Search over thickness of a film with (10-11) faces for the ionisation energy of LiNbO3 (R-3)

Calculations with PBE in VASP were used to find the thickness of a film with (10-11) faces at which the ionisation energy of LiNbO3 (R-3) came to 7.404 eV, to within 0.002 eV. Runs were available for 4.3, 8.7, 13 and 17.3 Å, and only for these.

A first run was made at 8.7 Å. It gave 7.322 eV.
The first value fell short of the target, and a second run at 17.3 Å was needed to find the direction. It gave 7.408 eV.
With the target between the values at 8.7 Å and 17.3 Å, the setting 13 Å was chosen from between them. It gave 7.403 eV.
This was within the tolerance, and the search ended after three runs.